Our aim was to tune the shear strain between [001] and [100] until the minimum direct gap of ZrTiPb2O6 (Pmm2) came within 0.01 eV of 2.55 eV. All runs were done in GPAW with PBE. Only the settings 0, +1.5, +3 and +4.5 % were possible for the runs.

The run at 0 % comes out at 2.38 eV. The value from the first run, at the extreme setting, was too low. With only one direction left to go, we moved on to +1.5 %. This run gave 2.44 eV. From a straight line through the last two runs we expect the target at about +4.2 %. The nearest setting is +4.5 %, giving 2.56 eV. This meets the target of 2.55 eV within the tolerance, which ends the search.